The task: find the share of Te replaced by Se at which AgInTe2 (I-42d) has a mean nearest-neighbour distance of 2.652 Å, to within 0.009 Å. We compute with HSE06 in VASP 6.6.1. Only 0, 25, 50, 75 and 100 % are available as settings for the runs.

The first run, at 100 %, gives 2.622 Å. The run at the extreme setting returns a value below the target. This leaves settings on one side only, and the next candidate there is 50 %. It yields 2.687 Å.

The linear estimate from the last two runs points to about 77 %. We run at 75 %, the closest available setting, and obtain 2.649 Å. This matches the target 2.652 Å within the tolerance, so no further run is needed. The search uses three runs.